### Finding a crystal with a given ionisation energy among films that contain silicon

Using Quantum ESPRESSO 7.5 with PBEsol, we calculate the ionisation energy of 11 films that contain silicon one at a time, until one reaches 7.2 eV within 0.1 eV.

Below, each candidate is listed with its band gap from earlier calculations.

```
candidate           crystal structure                    film  band gap (eV)
NbSi3C4(11-20)                   P3m1                   6.3 Å            0.3
SiSn(010)                        Amm2        12.7 Å, H-capped            0.8
SiGe2Sn(11-20)                    R3m         6.2 Å, H-capped            1.3
ZrSiO4(110)                     F-43m                  11.7 Å            1.2
SiGeO4(001)                    P2_1/c                   7.0 Å            2.9
SiO2(0001)                          –  13 Å, O at the surface            3.8
Si5Ge(010)                       Imm2        11.6 Å, H-capped            0.8
Si6SnC(11-20)                     R3m                   3.7 Å            0.2
La2CuAgSi2(11-20)               P-6m2                   4.2 Å            0.1
Zr3Si3Br2N6F4(010)                  –  7 Å, Br at the surface            2.8
Al2SiGeO7(010)                     Cm                   7.9 Å            2.9
```

Earlier results for films that contain silicon show that those with a larger band gap mostly have a higher ionisation energy. This guides the choice of candidates.

1. First up is NbSi3C4(11-20): 4.5 eV.
2. Below target, so we choose a larger band gap. Zr3Si3Br2N6F4(010) (2.8 eV) gives 5.8 eV.
3. With the result too low, we turn to SiO2(0001), which has a larger band gap (3.8 eV). Result: 8.4 eV.
4. The value lies above the target. Next is SiGeO4(001), whose band gap of 2.9 eV is smaller, and it gives 7.2 eV.

With this result, the crystal that was looked for is found after four runs.